I wanted to find which of 9 crystals that contain gallium has a band gap of 1.31 eV, within 0.10 eV, calculating the band gap for one candidate at a time with HSE06@PBE in GPAW. Structural relaxation was done separately, with r2SCAN, before these runs.

For every candidate, the mean atomic mass was known beforehand. It is listed below.

```
candidate           mean atomic mass (u)
GaInP2 (R3m)                       61.62
LuGaO3 (P6_3/mmc)                  58.54
Al5GaSb5As (Pmm2)                  74.03
AlGaInSb3 (Cc)                     96.13
Al2GaInN4 (P-6m2)                  36.82
GaBN2 (R3m)                        27.14
Al2Ga4SbAs3P2 (Cm)                 61.78
Al3Ga2InAs6 (P31m)                 65.40
Al2Ga2SiO8 (C2/m)                  26.88
```

I guide the choice by a trend seen in earlier results for crystals that contain gallium: those with a higher mean atomic mass mostly have a smaller band gap.

My first calculation was for LuGaO3. It gave 4.28 eV. The result is above the target. Next came AlGaInSb3, with a higher mean atomic mass of 96.13 u, which gave 0.92 eV. The result is below the target. Next came Al5GaSb5As, with a lower mean atomic mass of 74.03 u, which gave 1.30 eV. This is the crystal the search was meant to find, and no further candidates need checking.